# Setting the volume per atom of AlRu (CsCl type) by adjustment of strain along [111] under uniaxial stress

This memo describes a search for the strain along [111] under uniaxial stress at which AlRu (CsCl type) has a volume per atom of 13.61 Å³, with a tolerance of 0.01 Å³. The calculations use PBE in VASP. Calculations are available only at the following settings: -1, 0, +1 and +2 %.

The starting point is +2 %. The result there is 13.68 Å³.

With the result too high, the next setting is chosen on the side indicated by physics: stretching a crystal usually gives it more volume. The run at +1 % returns 13.61 Å³.

The result agrees with the target of 13.61 Å³ within the tolerance, so no further runs are needed.